## Crystals of three elements screened for a target minimum direct gap

Among 11 crystals of three elements, the task is to find one with a minimum direct gap of 1.45 eV, within 0.09 eV. The minimum direct gap is calculated with vdW-DF-C09 in SIESTA, one candidate at a time. The structures used here come from an earlier relaxation with r2SCAN+rVV10.

Below is a table of the candidates and their known mean atomic mass.

\begin{tabular}{lr}
\hline
candidate & mean atomic mass (u) \\
\hline
AlBN2 (P-6m2) & 16.45 \\
GaBN2 (Aem2) & 27.14 \\
WMoSe4 (C2/m) & 99.28 \\
SnSb2Te4 (R-3m) & 124.66 \\
InBN2 (Aem2) & 38.41 \\
Pb3SO6 (Cmcm) & 74.97 \\
GaBN2 (P-6m2) & 27.14 \\
AlBN2 (Pmm2) & 16.45 \\
ZrHfSe4 (P2/m) & 97.60 \\
HfPtS4 (P2/m) & 83.64 \\
Pb3SeO6 (Cmcm) & 79.66 \\
\hline
\end{tabular}

Since earlier results for crystals of three elements mostly pair a higher mean atomic mass with a smaller minimum direct gap, the mean atomic mass of each candidate serves as a guide to its minimum direct gap. First, Pb3SO6 is calculated, giving 2.77 eV. This is too high, so the next candidate has a higher mean atomic mass: SnSb2Te4, whose mean atomic mass is 124.66 u. It gives 0.27 eV. From the last two results, a straight line reaches the target at a mean atomic mass of roughly 101.21 u. The remaining candidate closest to this is WMoSe4, at 99.28 u, and it gives 1.43 eV. The result lies within the tolerance, which makes this the crystal the search set out to find.